### Lattice parameter a of In2AsP (P-4m2) against pressure, aiming for a target value

The question is at what pressure the lattice parameter a of In2AsP (P-4m2) reaches 4.189 Å, to within 0.002 Å. It is answered by calculations with PBEsol in Quantum ESPRESSO. For reference, the available settings are 0, 0.5, 1 and 2 GPa, and no others.

At 0.5 GPa the calculation returns 4.220 Å.

Current result too high. Physically, pressure usually shortens the lattice parameters. That points towards 1 GPa, which returns 4.209 Å.

A straight line through the last two runs reaches the target at about 1.91 GPa. The nearest setting available is 2 GPa, which gives 4.189 Å.

Inside the tolerance, so no further runs are needed. Three runs in all.